**Search over biaxial strain in the (001) plane for a given mean nearest-neighbour distance of Si2GeSn (Pmm2)**

The runs below seek the biaxial strain in the (001) plane at which Si2GeSn (Pmm2) has a mean nearest-neighbour distance of 2.4535 Å, within 0.0010 Å. All of them were carried out with PBEsol in SIESTA. Because runs are possible only at -2.4, -1.6, -0.8 and 0 %, any setting outside this list lies beyond what the data set can address.

The search begins at 0 %, where the result is 2.4619 Å. The value so far was too high, and since stretching a crystal usually moves its atoms apart, the search moved to −0.8 %, which gave 2.4535 Å. The result falls within the tolerance around the target 2.4535 Å, which ended the search after two runs.